**The biaxial strain in the (111) plane that gives AlAs (zinc blende) a chosen in-plane stress**

At which biaxial strain in the (111) plane does the in-plane stress of AlAs (zinc blende) reach 3.0 GPa? A deviation of 0.3 GPa is allowed. The runs use PBEsol+D4 in the unnamed code. The settings at which a calculation may be performed are restricted to -2, -1, +1 and +2 %.

Start at +1 %. The result is 1.6 GPa. So far the result was too low. It is known that more stretching needs more tensile stress. That pointed to +2 % as the next setting. The run gave 3.1 GPa. The value is close enough to the target. No further runs are needed. Exactly 3.0 GPa lies at about +1.93 %. This follows from interpolating between the runs.